# Protocol: setting the minimum optical phonon frequency of SnS2 (CdI2 type) through the biaxial strain in the (0001) plane

The question here is which biaxial strain in the (0001) plane gives SnS2 (CdI2 type) a minimum optical phonon frequency of 204.64 cm⁻¹, to within 0.50 cm⁻¹. Calculations with PBE+D3(BJ), run in the unnamed code, are used to answer it. The possible settings for a run are limited to -0.8, 0, +0.8 and +1.6 %, so the answer has to be found among these values.

We begin at +1.6 %, which yields 194.40 cm⁻¹. The starting setting was the most extreme one available, and the value it produced was too low. It follows that the answer must lie among the settings on one side only. The next step therefore takes +0.8 %, with the result 197.91 cm⁻¹. Assuming a straight-line dependence through the last two runs, the target would be met at about -0.73 %. At -0.8 %, the nearest available setting, the result is 204.55 cm⁻¹. That is within the tolerance, and no further run is needed.